Step by step: setting the mean nearest-neighbour distance of BN (P6_3/mmc) with the biaxial strain in the (0001) plane

We look for the biaxial strain in the (0001) plane at which BN (P6_3/mmc) has a mean nearest-neighbour distance of 1.4340 Å. A result within 0.0020 Å of this counts as a match. All runs use LDA in Quantum ESPRESSO 7.5. It helps to know from the start that runs are possible only at -1.5, -0.75, 0, +0.75 and +1.5 % and at no setting in between.

Our first calculation is at 0 %, and the result is 1.4382 Å.

The value so far is too high. We know that stretching a crystal usually moves its atoms apart, so the next setting should lie on the side this points to. We try −0.75 %, which gives 1.4274 Å.

The search ends without a matching setting. The target of 1.4340 Å lies between the results for −0.75 % and 0 %, which are neighbouring settings, but neither result is within the tolerance. The closer of the two is 0 %, with 1.4382 Å. A straight line between the two results would reach the target at about −0.29 %.